For Mg5ZnO6 (C2/m), we seek the biaxial strain in the (001) plane at which the strain normal to the plane equals -1.211 % within 0.100 %, using rigid-ion Morse calculations in LAMMPS 22 Jul 2025. For reference, the available settings are -2, -1, +1 and +2 %, and no others.

The first run, at -1 %, gives 0.665 %. The value so far is too high. Since a crystal that is stretched in a plane usually gets thinner across it, the next run moves to +2 %, which gives -1.221 %. That is close enough to the target of -1.211 %, and the search stops here.